## Selection of a crystal with a target formation energy from crystals of space group R-3

Among 11 crystals of space group R-3, the one with a formation energy of -2.09 eV/atom, within 0.10 eV/atom, is sought. The formation energy is calculated with r2SCAN in VASP for one candidate at a time. Values of mean nearest-neighbour distance from earlier calculations are given for each candidate in the following table.

| candidate | mean nearest-neighbour distance (Å) |
|---|---|
| Zr3Hf3AlGe | 2.80 |
| LiNbO3 | 1.94 |
| AlInS3 | 2.43 |
| Mg6WSeO12 | 1.90 |
| KAlC2O6 | 1.49 |
| BaZrB2O6 | 1.59 |
| LiAsH6 | 1.65 |
| KSbO3 | 2.12 |
| Mg6WTeO12 | 1.95 |
| NaBiO3 | 2.15 |
| In6WO12 | 2.02 |

Candidates are selected using a trend found in earlier results for crystals of space group R-3: those with a larger mean nearest-neighbour distance mostly have a higher formation energy.

The search starts with LiAsH6, which gives 0.25 eV/atom.

This result is above the target, so a crystal with a smaller mean nearest-neighbour distance is taken next: KAlC2O6, whose mean nearest-neighbour distance is 1.49 Å. It gives -2.13 eV/atom.

With this result inside the tolerance, the crystal is identified as the one sought, after two runs.